The aim is a volume per atom of 12.63 Å³ for TaSiC2 (P3m1), with a tolerance of 0.01 Å³. The required biaxial strain in the (0001) plane is located by a series of PBE calculations in VASP. The settings considered here are restricted to 0, +0.5, +1 and +1.5 %.

An initial run is made at 0 % and results in 12.37 Å³. It is known that stretching a crystal usually gives it more volume. With the current value too low, the calculation was therefore repeated at +0.5 %, which yielded 12.45 Å³. A straight line through the last two runs reaches the target at about +1.63 %. The nearest available setting, +1.5 %, gives 12.63 Å³. This lies within the tolerance, and the search was concluded after three runs.

A complete list of the runs, arranged chronologically, is given in the following table.

```
strain (%)	volume per atom (Å³)
0	12.37
0.5	12.45
1.5	12.63
```